Candidate selection for a required electronic permittivity among crystals of three elements

The task is to find which of 10 crystals of three elements has an electronic permittivity of 2.7, to within 0.2. The electronic permittivity is calculated for one candidate at a time with PBEsol in the unnamed plane-wave code.

Earlier calculations give the following values of band gap for the candidates.

```
candidate	structure	band gap (eV)
B4AsP3	R3m	0.95
ScAlO3	R-3c	4.00
La3NbO7	Cmcm	2.88
LiAlO2	R3m	2.05
RbReO4	I4_1/a	4.31
InPO4	I4_1/amd	3.11
ZrHfO4	Pmmn	4.17
PbTiO3	P4mm	1.70
Y3NbO7	Cmcm	2.89
Si2SnO6	C2	3.34
```

For crystals of three elements, previous results indicate that the electronic permittivity is mostly lower where the band gap is larger. The choice of the next candidate follows this trend.

Starting with LiAlO2, the electronic permittivity comes out at 3.1. Being too high, this points towards a larger band gap. The candidate La3NbO7, with a band gap of 2.88 eV, gives 5.2. The result for La3NbO7 does not follow the trend with band gap, so the band gap is clearly not all that counts. Being too high, this points towards a larger band gap. The candidate ZrHfO4, with a band gap of 4.17 eV, gives 5.4. ZrHfO4 departs from the rule of thumb, its result lying further from the target, so the band gap alone is an imperfect guide. Since the value is too high, the search moves to a larger band gap and takes RbReO4 (4.31 eV), which yields 2.7. That matches the target of 2.7, so this is the crystal being looked for.